The task is to find the strain along [1-100] under uniaxial stress that brings the volume per atom of HfSe2 (CdI2 type) to 25.208 Å³, within 0.030 Å³. Each run uses PET-MAD-S 1.6+D3(BJ) in UPET. Only the settings -1.6, -0.8, 0, +0.8 and +1.6 % are available for this search.

Starting at 0 %, the calculation gives 25.090 Å³.

The current value is too low. It is known that stretching a crystal usually gives it more volume. This points the search to +0.8 %, and the run there gives 25.215 Å³.

The value falls within the tolerance of the target, which ends the search.